## Screening of crystals that contain bismuth for a target band gap

The task is to find, among 12 crystals that contain bismuth, one whose band gap equals 2.92 eV within 0.20 eV. Each candidate is calculated in turn with GPAW 26.7.0 at the HSE06@PBE level. The calculations were performed on structures previously relaxed at the PBE level.

Known values of the mean atomic mass are given for all candidates in the following table.

| candidate | structure | mean atomic mass (u) |
|---|---|---|
| BiSbTe2Se | Pm | 133.0 |
| KBiO3 | R-3 | 59.2 |
| GaBiO3 | R32 | 65.3 |
| Na3BiSbCl9 | P3m1 | 51.3 |
| Na2Bi2Te3Se | Imm2 | 115.7 |
| LaAl2BiO6 | P4/nbm | 49.8 |
| LuAl2BiO6 | R32 | 53.4 |
| BiSbTe3 | Pmc2_1 | 142.7 |
| Al3BiO6 | R3 | 38.6 |
| NbBiO4 | Pmn2_1 | 61.0 |
| Al2BiSb | P-4m2 | 96.2 |
| BiF3 | Pnma | 66.5 |

The choice is guided by earlier results for crystals that contain bismuth, in which the band gap is mostly smaller where the mean atomic mass is higher.

The first candidate is BiSbTe2Se, and its band gap comes out as 0.60 eV. The value falls short of the target. Next, Al2BiSb is chosen for its lower mean atomic mass (96.2 u), and 0.93 eV is obtained. Since the result is too low, a lower mean atomic mass is required. The candidate KBiO3 (59.2 u) gives 2.38 eV. By a straight line through the last two points, the target lies near a mean atomic mass of 45.4 u. LaAl2BiO6, with 49.8 u, comes closest and gives 4.16 eV. A straight line through the last two results puts the target at a mean atomic mass of about 56.3 u. Of the candidates left, LuAl2BiO6 comes nearest, at 53.4 u. It gives 3.75 eV. On the basis of the results obtained and the rule by which the search was guided, the wanted crystal is expected to have a mean atomic mass between 53.4 u and 59.2 u. No untried candidate falls within this range, and the search is therefore closed without a match. The closest result, 2.38 eV, was obtained for KBiO3.